Matching a target minimum direct gap among crystals that contain lead

Here we search 11 crystals that contain lead for a minimum direct gap of 1.74 eV, to within 0.09 eV. Each candidate is calculated in turn with PBE, using GPAW. Structure relaxation was done separately, with PBEsol, ahead of the calculations reported here. Already known for all candidates is the mean atomic mass, listed below.

| candidate | structure | mean atomic mass (u) |
|---|---|---|
| Pb3Te2Se | I4/mmm | 159 |
| ZrSnPb2O6 | I4mm | 72 |
| Pb6TeS5 | P3m1 | 128 |
| HfTiPb2O6 | I4/m | 74 |
| Pb6SeS5 | C2/m | 124 |
| ZrSnPb2O6 | Pmm2 | 72 |
| Sr2ZrPbO6 | I4/m | 57 |
| PbZrO3 | cubic perovskite | 69 |
| Ge3PbS4 | Cm | 69 |
| ZrSnPb2O6 | Fm-3m | 72 |
| BaPbO2 | Pma2 | 94 |

The choice is guided by a trend seen earlier for crystals that contain lead: those with a higher mean atomic mass tend to have a smaller minimum direct gap.

For the first candidate, Sr2ZrPbO6, the calculated minimum direct gap is 2.45 eV. That is too high, so a crystal with a higher mean atomic mass is next: HfTiPb2O6, whose mean atomic mass is 74 u. It gives 2.34 eV. Too high, so the next pick has a higher mean atomic mass. That is BaPbO2, at 94 u, and it comes out at 1.78 eV. This is the crystal we were looking for, found after three runs.